### Locating a crystal with a set formation energy among crystals of space group Cmmm

Which of 11 crystals of space group Cmmm has a formation energy of -2.122 eV/atom, within 0.100 eV/atom? The formation energy is calculated with vdW-DF-cx in SIESTA 5.4.2, one candidate at a time.

Earlier calculations provide the volume per atom listed below for each candidate.

| candidate | volume per atom (Å³) |
|---|---|
| YAl3N4 | 10.09 |
| HfTiSi2 | 15.96 |
| NbW | 16.57 |
| LiGaO2 | 11.50 |
| ZrHfO4 | 12.66 |
| ScAlIn2N4 | 11.51 |
| TiNbSi2 | 15.18 |
| CaZn2Cu3 | 15.53 |
| ZrTiSi2 | 16.19 |
| Ta2MoO8 | 13.86 |
| TaBiO4 | 14.39 |

The choice is guided by earlier results for crystals of space group Cmmm: a larger volume per atom usually comes with a higher formation energy.

The first candidate is NbW, with a formation energy of -0.062 eV/atom. This is too high, so the next candidate has a smaller volume per atom: ZrHfO4, with 12.66 Å³. It gives -3.660 eV/atom. Following a linear estimate, the target should lie at a volume per atom of about 14.33 Å³. No remaining crystal is closer to this than TaBiO4, at 14.39 Å³. Its result is -2.215 eV/atom. Result for TaBiO4: -2.215 eV/atom. This meets the target of -2.122 eV/atom.